Using PBEsol in VASP, we search for the share of P replaced by As at which the lattice parameter c of Ta2WMoP4 (Cm) equals 8.613 Å within 0.004 Å. The available runs cover 0, 8.33, 12.5 and 25 %, and no other settings.

We start at 25 % and get 8.665 Å.

Our first run sat at the end of the range of settings, and its value came out too high. Only settings on one side remain, so we try 8.33 % next, which gives 8.613 Å. This is within the tolerance, so the search ends here.